For Te (R-3), we need the pressure at which its lattice parameter a comes to 12.207 Å within 0.006 Å. We find it with HSE06 runs in VASP. The available settings are 0, 0.5, 1 and 2 GPa, and runs are limited to these.

A first run at 0 GPa returns 12.274 Å.

It is known that pressure usually shortens the lattice parameters. As the current value is too high, the search moves to 1 GPa and obtains 12.208 Å. This lies within the tolerance of the target, so the search ends after two runs.